Determination of the biaxial strain in the (0001) plane yielding a specified minimum optical phonon frequency for KYS2 (R-3m)

The question is at which biaxial strain in the (0001) plane the minimum optical phonon frequency of KYS2 (R-3m) comes to 94.9 cm⁻¹, within 0.4 cm⁻¹. It was answered by calculations with PBE using the unnamed plane-wave code. Runs are restricted to the settings -3, -1.5, 0, +1.5 and +3 %.

The calculation at -1.5 %, the first of the series, gave 101.1 cm⁻¹.

The result exceeds the target. Since one run cannot indicate the direction, a further run was made at 0 %, which yielded 99.1 cm⁻¹.

A linear estimate from the last two runs places the target near +3.1 %. The run was made at +3 %, the closest setting available, and gave 94.7 cm⁻¹.

With this, the target was reached to within the tolerance after three runs in total.